# Al2Ga2Cu7 (P-6m2): solving for the strain along [1-100] under uniaxial stress that yields a given density

The question here is at which strain along [1-100] under uniaxial stress the density of Al2Ga2Cu7 (P-6m2) reaches 6.977 g/cm³, within 0.004 g/cm³. We answer it with PBE calculations in VASP 6.6.1. Only the following settings are available for runs: 0, +1, +2 and +3 %.

At 0 %, the first calculation comes out at 7.065 g/cm³. The result so far is too high. Since stretching a crystal usually lowers its density, the next run moves to +1 %, which gives 7.033 g/cm³.

Drawing a straight line through the last two points puts the target near +2.8 %. We run at +3 %, the closest setting we can use, and get 6.977 g/cm³. This is within the tolerance of the target, so the search stops here.